Among 13 crystals that contain magnesium, a crystal with a band gap of 0.86 eV within 0.10 eV is sought. The band gap is calculated for one candidate at a time, with PBEsol in GPAW. Structural relaxation had been carried out separately, with PBE, prior to these calculations.

For every candidate, the mean atomic mass is available in advance, as listed here.

| candidate | structure | mean atomic mass (u) |
|---|---|---|
| MgZnO2 | Pm | 30 |
| MgZn3O4 | Pm | 36 |
| MgZnO2 | Pmmn | 30 |
| MgZnB4C4 | P2/m | 18 |
| MgPbB4C4 | P2/m | 32 |
| LiMgSn | half-Heusler | 50 |
| Mg2Zn | C2/c | 38 |
| MgZn2SbP | P4mm | 62 |
| MgPb2SeS2 | P3m1 | 97 |
| MgBeSe2 | P6_3mc | 48 |
| MgS | rock salt | 28 |
| MgTiO3 | P4mm | 24 |
| MgZnSiGeO6 | R3 | 29 |

Earlier results for crystals that contain magnesium show that those with a higher mean atomic mass mostly have a smaller band gap. For crystals that contain magnesium, this is used to guide the choice.

Calculation of the first candidate, LiMgSn, yields 0.00 eV. With the result too low, MgZn3O4 is calculated next, as its mean atomic mass of 36 u is lower. The value obtained is 1.16 eV. From a straight line through the two most recent points, a mean atomic mass of about 40 u is expected to meet the target. Among those left, Mg2Zn (38 u) is nearest, and its result is 0.00 eV. For the target of 0.86 eV, the mean atomic mass of the wanted crystal is placed between 36 u and 38 u by the results so far and the search rule. No remaining candidate was found in this range. Of the three runs made, the closest result was given by MgZn3O4, at 1.16 eV.